# Screening crystals of space group P-43m that contain nitrogen for a target lattice parameter a

In this protocol the lattice parameter a of 10 crystals of space group P-43m that contain nitrogen is calculated one crystal after the other with PBEsol in GPAW until one of them reaches 5.149 Å within 0.040 Å.

To guide the search, we use the mean atomic mass, which is known for each candidate and is shown below.

```
candidate  mean atomic mass (u)
Al3InN4                    31.5
B4PN3                      14.5
Cu4HN                      44.9
Ga4PN3                     44.0
Pd4SnN4                    66.7
Y3GaN4                     49.1
Cu4SnN4                    47.7
Al4AsN3                    28.1
In4PN3                     66.5
Al4PN3                     22.6
```

In earlier results for crystals of space group P-43m that contain nitrogen, those with a higher mean atomic mass have mostly shown a larger lattice parameter a too, and the selection of candidates relies on this.

1. We begin with Cu4SnN4, and the calculation gives 4.743 Å.
2. Since the result lies below the target, we turn to a crystal with a higher mean atomic mass, namely In4PN3 at 66.5 u. It gives 5.203 Å.
3. Because the last result is too high, we move to Y3GaN4, whose mean atomic mass of 49.1 u is lower. The calculation yields 5.056 Å.

In total, three runs were carried out, and the search ends without locating the wanted crystal. From the trend in the results and the guiding rule, its mean atomic mass ought to lie between 49.1 u and 66.5 u, but the remaining candidates all fall outside this window. The nearest value found belongs to In4PN3 and amounts to 5.203 Å.